Here is how I looked for the biaxial strain in its plane that brings the work function of WTe2 (single layer) to 4.265 eV, within 0.010 eV. All runs used PBEsol in CP2K. Only -1.6, -0.8, 0, +0.8 and +1.6 % are available as settings for these runs.

Starting at 0 %, the calculation gave 4.383 eV. Since the value was too high and a single run gives no direction, I tried -1.6 % next and got 4.271 eV. Since that falls inside the tolerance, no further runs were needed. In total it took two runs.